# Tuning the mean nearest-neighbour distance of BaO2 (I4/mmm) by biaxial strain in the (110) plane

The question is which biaxial strain in the (110) plane brings the mean nearest-neighbour distance of BaO2 (I4/mmm) to 1.929 Å, within 0.003 Å. Each run uses PBE in VASP 6.6.1. The search is limited to runs at -2, -1, 0, +1 and +2 %.

At 0 %, the result is 1.903 Å. So far the result is too low, and stretching a crystal usually moves its atoms apart. The search therefore moves to +2 %: 1.929 Å. That is close enough to 1.929 Å, within tolerance, so no further run is made.